At what pressure does the volume per atom of MoTe2O9 (P4/mmm) reach 13.64 Å³, to within 0.03 Å³? Calculations with PBE in VASP answer the question. Any answer has to come from a short list, since runs are available at 0, 2.5, 5 and 7.5 GPa and nowhere in between.

We begin at 0 GPa, which yields 14.03 Å³. So far the value is too high. Since pressure lowers the volume per atom, the next setting to try is 2.5 GPa, which gives 13.82 Å³.

The linear estimate from the two latest runs is about 4.6 GPa. Running at 5 GPa, the nearest possible setting, gives 13.63 Å³. That lies within the tolerance, and no further runs are needed.